For MoTeS (R3m), the volume per atom should reach 18.791 Å³, within 0.040 Å³. The task is to find the pressure at which this happens. Each run is a PET-OMAD-S+D3(BJ) calculation in UPET. Runs are possible only at the following settings: 0, 1, 2 and 4 GPa.

I started at 0 GPa. This gives 18.997 Å³. So far the result is too high. Since pressure lowers the volume per atom, the next setting should be 2 GPa. The run with 2 GPa gives 18.604 Å³. A linear estimate from the last two runs puts the target near 1.0 GPa. The closest setting I can use is 1 GPa. The result there is 18.812 Å³. The result matches 18.791 Å³ within the tolerance. So the search stops after three runs.